At which biaxial strain in the (001) plane does the mean nearest-neighbour distance of AlGa3Sb3As (Amm2) come to 2.6215 Å, within 0.0020 Å? This is determined with PBE in GPAW. Runs exist for -1.2, 0, +1.2 and +2.4 % and for no other setting.

A first run at 0 % gives 2.5983 Å. The current value is too low, and stretching a crystal usually moves its atoms apart. Accordingly, +2.4 % is tried next and yields 2.6212 Å. The target of 2.6215 Å is thus met within tolerance, after two runs.